## The strain normal to the plane of MgI2 (CdI2 type) as a function of biaxial strain in the (0001) plane

Calculations with optB88-vdW, run in SIESTA, were set up to find the biaxial strain in the (0001) plane at which the strain normal to the plane of MgI2 (CdI2 type) reached -0.513 %, give or take 0.100 %. Only a fixed set of settings was available for the simulations: -1.6, -0.8, +0.8 and +1.6 %.

The first run, at -1.6 %, gave 0.934 %. With the current value too high, the search drew on a basic fact: a crystal that is stretched in a plane usually gets thinner across it. Following it, the next run was made at +0.8 % and gave -0.491 %. That settled it. The result lay within the tolerance, and two runs had been enough.